The task is to find, among 14 crystals of four elements, one whose effective hole mass equals 1.8 mₑ within 0.1 mₑ. Calculations with PBEsol in the unnamed code are done one candidate at a time.

The table below gives the minimum direct gap of each candidate, taken from earlier calculations.

```
candidate,minimum direct gap (eV)
MgZnAsF (P3m1),1.09
ZnCdSb2O7 (Imma),0.86
AlGaInAs3 (Cm),0.52
Ba3ZrSn2O9 (P4/mmm),1.87
Zn3HgSeS3 (R3m),0.98
ZrSiSn2O8 (P3m1),2.94
SrCaMg4Sb4 (P2/m),0.79
Sc2TaBiO8 (I-4),1.60
CaAsCN (R3m),1.47
Cs2Pb2I3Br3 (Pmmm),1.11
Si4GePbN8 (Pm),1.64
AlCdNO (Pmc2_1),1.48
AlGaInP3 (P6_3mc),1.01
Zn5CdSe2S4 (P3m1),1.34
```

For crystals of four elements, earlier results indicate that the minimum direct gap and the effective hole mass tend to rise together. This informs which candidate to try.

The first candidate is AlCdNO. Its effective hole mass comes out as 1.1 mₑ. This is too low. The next candidate should have a larger minimum direct gap. We take Ba3ZrSn2O9, with a minimum direct gap of 1.87 eV. It gives 1.8 mₑ. The result matches the target of 1.8 mₑ. This crystal is the one sought.